The aim is to find the pressure that brings the band gap of H4C8N (P-1) to 1.43 eV, within a tolerance of 0.01 eV. The calculations are carried out with r2SCAN+D3(BJ) in the unnamed code. The accessible settings are limited to 0, 0.5, 1, 1.5 and 2 GPa, and the answer is therefore confined to these values.

A first calculation was made at 1.5 GPa. It gave 1.37 eV. As the value is too low and the direction is not yet known, a second point was calculated at 0.5 GPa. The result was 1.46 eV. A straight line through the last two runs reaches the target at about 0.83 GPa. The nearest available setting, 1 GPa, gave 1.41 eV. No available setting gives a result within the tolerance. The two settings on either side of the target of 1.43 eV are 0.5 GPa and 1 GPa, and the closer of them is 1 GPa, which gave 1.41 eV. Linear interpolation between their results indicates a setting of about 0.80 GPa.